The target is a minimum direct gap of 3.6 eV, within 0.1 eV. There are 10 crystals that contain zirconium to choose from. Candidates are calculated one by one, using PBE+U in SIESTA 5.4.2. These calculations used fixed structures. They had been relaxed earlier with PBE.

The mean atomic mass is already available for all candidates. The table gives it.

| candidate | structure | mean atomic mass (u) |
|---|---|---|
| Ba4ZrHfTi2O12 | Amm2 | 55.34 |
| ZrSiN2O | P2_1 | 32.66 |
| Zr3TiO8 | Amm2 | 37.46 |
| Sr2ZrHfO6 | P4/m | 54.09 |
| Zr2HfSiO8 | I-4 | 43.08 |
| Zr3TiS8 | Amm2 | 48.17 |
| ZrTi2Pb3O9 | Pm | 63.50 |
| ZrSi2O6 | C222 | 27.04 |
| ZrTi2Pb3O9 | Cmm2 | 63.50 |
| Sr2CaZr2O7 | I4mm | 42.48 |

Among crystals that contain zirconium, a higher mean atomic mass mostly goes with a smaller minimum direct gap. Earlier results show this. We use it to pick the next candidate.

1. The first calculation is for ZrTi2Pb3O9 (Pm). It gives a minimum direct gap of 2.7 eV.
2. The result is below the target. A crystal with a lower mean atomic mass is needed. Sr2ZrHfO6 has a mean atomic mass of 54.09 u, and it gives 3.6 eV.

The search ends here. This crystal is the one sought.